We search 12 single layers for one with an electron affinity of 5.04 eV within 0.05 eV, calculating the electron affinity with PBE+D4 in VASP 6.6.1 for one candidate at a time. Earlier calculations report the band gap of all candidates, and the table below summarises these values.

```
candidate  band gap (eV)
InSe                1.64
InTe                1.64
Sb2S3               0.75
Sb2TeSe2            0.85
GaTe                1.55
Bi2Se3              0.94
Bi2Se2S             0.98
GaS                 2.58
GaInSeS             1.31
Bi2S3               1.14
Sb2Se3              0.59
P                   0.73
```

In earlier results for single layers, the electron affinity is mostly smaller where the band gap is larger. This guides which candidate we examine next. For InSe, the first candidate, we obtain an electron affinity of 4.35 eV. This is too low, so we turn to a crystal with a smaller band gap: Bi2Se3, with 0.94 eV, gives 5.00 eV. This crystal meets the requirement, and no further candidates need checking.